The task: find the share of Si replaced by Ge at which the density of Si (I4/mmm) comes to 3.8 g/cm³, within 0.1 g/cm³. The runs use r2SCAN in GPAW. Only a limited set of settings is available. It consists of 0, 37.5, 62.5, 87.5 and 100 %.

Run one is at 0 %. It yields 2.2 g/cm³. The first run used the setting at one end of the range. Its result was too low. Only settings on one side remain, so 37.5 % comes next. It gives 3.3 g/cm³. Draw a straight line through the last two results. It hits the target at about 55 %. We run the nearest setting, 62.5 %, and get 4.0 g/cm³. Between 37.5 % and 62.5 % lies the target, 3.8 g/cm³. These two settings are neighbours. Yet neither result is within the tolerance. The nearer one is 62.5 %, giving 4.0 g/cm³. Drawing a straight line between them, the target is reached at about 55 %.

All runs so far appear in the next table. They are given in the order in which they were made.

| share replaced (%) | density (g/cm³) |
|---|---|
| 0 | 2.2 |
| 37.5 | 3.3 |
| 62.5 | 4.0 |